**Selecting from films with (11-20) faces by surface energy**

This search asks which of 11 films with (11-20) faces reaches a surface energy of 1.562 J/m², within 0.050 J/m². The surface energy is computed for a single candidate at each step, with PET-OMat-S in UPET. Earlier calculations give the mean nearest-neighbour distance of each candidate, listed below.

| candidate | crystal structure | film | mean nearest-neighbour distance (Å) |
|---|---|---|---|
| NaYbS2(11-20) | R-3m | 3.9 Å | 2.589 |
| InBAsP(11-20) | P3m1 | 7.4 Å | 2.126 |
| GaInN2(11-20) | P3m1 | 8.4 Å | 1.978 |
| Al4GaSb2As3(11-20) | R3m | 6.3 Å | 2.510 |
| FeCoSi4(11-20) | R-3m | 5.7 Å | 2.297 |
| Hf4C3N(11-20) | R-3m | 8.1 Å | 2.197 |
| AlAs(11-20) | wurtzite | 12.1 Å | 2.455 |
| Cd5Te4S(11-20) | R3m | 6.9 Å | 2.731 |
| Zn4SeS3(11-20) | P3m1 | 7.7 Å | 2.313 |
| CrAuS2(11-20) | R-3m | 5.3 Å | 2.308 |
| ZnCdHgSe3(11-20) | P3m1 | 8.6 Å | 2.542 |

In earlier results for films with (11-20) faces, mean nearest-neighbour distance and surface energy mostly move in opposite directions: a larger mean nearest-neighbour distance tends to mean a lower surface energy.

The first candidate is ZnCdHgSe3(11-20), with a surface energy of 0.178 J/m². With the result below the target, the next choice is Hf4C3N(11-20), which has a smaller mean nearest-neighbour distance of 2.197 Å. Its result is 3.253 J/m². Drawing a straight line through the two latest results suggests a mean nearest-neighbour distance of about 2.387 Å. The closest remaining candidate is AlAs(11-20) (2.455 Å), which gives 0.635 J/m². Linear estimate from the last two results: a mean nearest-neighbour distance of about 2.364 Å. The nearest remaining candidate is Zn4SeS3(11-20), with 2.313 Å, and it gives 0.333 J/m². The rule of thumb does not hold for Zn4SeS3(11-20), whose result moved away from the target. Other factors besides the mean nearest-neighbour distance matter, so we carry on. We need to go up, so we try a smaller mean nearest-neighbour distance: FeCoSi4(11-20) at 2.297 Å, which gives 1.569 J/m². This crystal is the one we were looking for, and the search stops here.